Using PBEsol in GPAW, I searched for the biaxial strain in its plane at which the calculated maximum zone-centre phonon frequency without LO shift of BSb (single layer) equals 692 cm⁻¹ to within 4 cm⁻¹. Calculations can be carried out only at the following settings: -1, 0, +1 and +2 %.

The first run, at 0 %, gave 721 cm⁻¹. The result is too high, but one point cannot show the direction of change, so I added a run at -1 %. This gave 751 cm⁻¹.

The last two runs, joined by a straight line, point to about +1.0 %. At +1 %, the closest available setting, I obtained 693 cm⁻¹. With this value inside the tolerance, I stopped the search after three runs in total.